## Selection of crystals of space group Fm-3m that contain platinum by density of states near the Fermi level

This entry searches 11 crystals of space group Fm-3m that contain platinum for a density of states near the Fermi level of 1.7 states/eV per atom, within 0.1 states/eV per atom. Each candidate is calculated in turn with PBE in VASP 6.6.1.

The table lists the volume per atom of each candidate, taken from earlier calculations.

| candidate | volume per atom (Å³) |
|---|---|
| Ni7Pt | 11.60 |
| Pt7Sb | 16.27 |
| Cs2AuPtH6 | 17.00 |
| Ni3Pt | 12.30 |
| CuPt7 | 15.19 |
| FeNi6Pt | 11.71 |
| Cu3Pt | 13.04 |
| Cs2AuPtO6 | 15.44 |
| AuPt7 | 15.86 |
| Li3Pt | 13.96 |
| Cs2AuPtF6 | 19.53 |

Earlier data on crystals of space group Fm-3m that contain platinum link the volume per atom to the density of states near the Fermi level. A larger volume per atom there mostly means a lower density of states near the Fermi level. This directs the search. Starting with Cs2AuPtO6 gives 1.2 states/eV per atom. This is too low. A crystal with a smaller volume per atom is next: Cu3Pt, with 13.04 Å³. It gives 0.3 states/eV per atom. The result for Cu3Pt moved away from the target, against the rule of thumb. The volume per atom is not all that counts. Since the result is too low, we turn to a smaller volume per atom and take Ni7Pt (11.60 Å³). It gives 1.6 states/eV per atom. This crystal is the match. The search took three runs.